## The biaxial strain in the (001) plane at which Fe3Co2 (I4/mmm) reaches the wanted mean nearest-neighbour distance

In this part we want to find the biaxial strain in the (001) plane at which the mean nearest-neighbour distance of Fe3Co2 (I4/mmm) reaches 2.4664 Å, within 0.0009 Å. To answer this we ran calculations with PET-OMat-S in UPET 0.3.1. The runs were limited to 0, +0.75, +1.5 and +2.25 %, so no other settings were available to us.

The first run, at +2.25 %, gives 2.4782 Å.

Our current value is too high. From physics we expect that stretching a crystal usually moves its atoms apart. Following that, we chose +0.75 %, and it gave 2.4663 Å.

This meets the target of 2.4664 Å within the tolerance, which ends the search.